### Zn2SeS (P3m1): finding the biaxial strain in the (0001) plane that gives a chosen strain normal to the plane

I looked for the biaxial strain in the (0001) plane at which the strain normal to the plane of Zn2SeS (P3m1) hits -0.5 % (tolerance 0.1 %), using PBEsol in VASP 6.6.1. Runs are only available at -1.6, -0.8, +0.8 and +1.6 %.

At -0.8 % the result is 0.5 %. Since a crystal that is stretched in a plane usually gets thinner across it and the value so far is too high, +1.6 % is the next setting to try. It gives -1.0 %. A straight line through the last two runs reaches the target at about +0.80 %. The nearest available setting is +0.8 %, which gives -0.5 %. That is close enough, so the search stops after three runs.